Using PET-MAD-S 1.6 in UPET, we will calculate the mean nearest-neighbour distance of 13 crystals that contain calcium one by one until we find one at 2.902 Å, allowing a deviation of 0.050 Å.

Before starting, here is the mean atomic mass of each candidate, which is already known.

```
candidate,structure,mean atomic mass (u)
Ca3GeO,Pm-3m,41.77
Ca2AgSb,Heusler,77.45
Ca3LaSn2,P-3m1,82.76
BaCaTi2O6,I-42m,36.91
CaGa2,I4_1/amd,59.84
Ca3H2I4,I4/mmm,69.98
CaLiSn2,F-43m,71.11
Ca4Li2ZnCd,R-3m,44.00
SrCaTi2O6,I-42m,31.94
CaSnSe2,P4/mmm,79.18
SrCaZrTiO6,F-43m,36.28
Ca2Mg4As3N,Cm,41.61
Ca2HfSe4,I4/mmm,82.08
```

Among crystals that contain calcium, those with a higher mean atomic mass have mostly shown a larger mean nearest-neighbour distance in earlier results. That rule guides the choice here. The first candidate is Ca3LaSn2, and its mean nearest-neighbour distance comes out as 3.266 Å. Because the result is too high, we choose Ca3H2I4, whose mean atomic mass of 69.98 u is lower. Its result is 2.646 Å. Using a straight line through the two latest results, the estimate is a mean atomic mass of about 75.26 u. Of the candidates left, Ca2AgSb (77.45 u) is closest, and its result is 3.266 Å. A straight line through the last two results puts the target at a mean atomic mass of about 73.06 u. Among the crystals left, CaLiSn2 comes nearest (71.11 u), and it gives 3.243 Å. After four runs, it is time to take stock. The rule behind the search, together with the results we have, places the wanted mean atomic mass between 69.98 u and 71.11 u. No candidate that is still untried lies in that range. Of everything computed, Ca3H2I4 came nearest, at 2.646 Å.